Here the aim is to adjust the biaxial strain in the (0001) plane until the volume per atom of W2MoN3 (P-6m2) comes within 0.030 Å³ of 10.519 Å³. Each run is a calculation with PBE in SIESTA. In the present case, a calculation can be run at -2, -1, 0, +1 and +2 % only.

Our starting point is 0 %, which gives 10.394 Å³. The current value is too low. From physics we expect the following: stretching a crystal usually gives it more volume. Following this, we continue with +1 % and obtain 10.533 Å³. The value agrees with the target of 10.519 Å³ within the tolerance, which concludes the search after two runs. Interpolating between the calculated points, we expect exactly 10.519 Å³ at about +0.90 %.